The goal is a crystal with a minimum direct gap of 1.580 eV, within 0.100 eV. The candidates are 14 crystals that contain sulfur. We compute them one after another with G0W0@PBE in VASP. Before computing these properties, we relaxed each structure with PBEsol. The following table gives the known mean atomic mass for all candidates.

| candidate | structure | mean atomic mass (u) |
|---|---|---|
| Ge2TeS | Cm | 76.23 |
| CsLiS | P6_3/mmc | 57.30 |
| BaNa4S2Br2 | P4/mmm | 50.36 |
| NbAg3S4 | P-43m | 68.09 |
| Rb2Pt3S4 | Fmmm | 98.27 |
| Al2S3 | R-3c | 30.03 |
| LiScS2 | P-6m2 | 29.00 |
| RbLiS2 | P3m1 | 39.13 |
| MgHgS2 | P3m1 | 72.25 |
| BaS3 | P-42_1m | 58.38 |
| LiCSN | P6_3mc | 16.25 |
| NaAlS2 | I4_1/amd | 28.52 |
| CaMgS2 | R-3m | 32.13 |
| SiGeS4 | I-4 | 38.16 |

The choice of candidates follows a trend in earlier results for crystals that contain sulfur. There, a higher mean atomic mass mostly comes with a smaller minimum direct gap. NaAlS2 is calculated first. The result is 3.730 eV. Since the value is above the target, we try BaS3, with a higher mean atomic mass of 58.38 u. This gives 2.596 eV. We draw a straight line through the last two results. It places the target near a mean atomic mass of 85.13 u. The nearest remaining candidate, Ge2TeS at 76.23 u, gives 0.578 eV. A linear estimate from the last two results suggests a mean atomic mass near 67.37 u. The closest remaining candidate is NbAg3S4, with 68.09 u. Its result is 3.224 eV. By a linear estimate, the target corresponds to a mean atomic mass of about 73.15 u. MgHgS2, at 72.25 u, is the nearest remaining choice. It yields 1.540 eV. It matches 1.580 eV within the tolerance. The search ends after five runs.